## Searching among crystals that contain copper for a given mean nearest-neighbour distance

We search 8 crystals that contain copper for a mean nearest-neighbour distance of 2.65 Å, within 0.02 Å, calculating one candidate at a time with PET-OMat-S in UPET. The following list gives the known mean atomic mass for all candidates.

| candidate | mean atomic mass (u) |
|---|---|
| CuAg3I4 (R-3m) | 111.84 |
| ZnNiCuAu (F-43m) | 96.15 |
| Y3Cu2 (P6_3/m) | 78.76 |
| Fe2Cu2SbAs (P4mm) | 72.58 |
| CuPbH3 (cubic perovskite) | 54.75 |
| Cu6Pt (R-3m) | 82.34 |
| RbScCuN2 (P-4m2) | 44.40 |
| Fe2CuPd (P3m1) | 70.41 |

Within crystals that contain copper, those with a higher mean atomic mass have in earlier results mostly shown a larger mean nearest-neighbour distance, so the mean atomic mass serves as a guide when choosing among the candidates. We start with Cu6Pt and obtain a mean nearest-neighbour distance of 2.55 Å. The result is too low, so we pick ZnNiCuAu, which has a higher mean atomic mass of 96.15 u. Its calculation gives 2.61 Å. Taking the last two results as points on a straight line places the target at a mean atomic mass near 105.36 u. With 111.84 u, CuAg3I4 is the nearest remaining candidate. It gives 3.00 Å. After three runs, the search stops without finding the crystal it was meant to find. The rule behind the search and the values obtained so far place the wanted mean atomic mass between 96.15 u and 111.84 u, but no remaining candidate has a mean atomic mass in that range. Of the crystals computed, ZnNiCuAu came closest, with 2.61 Å.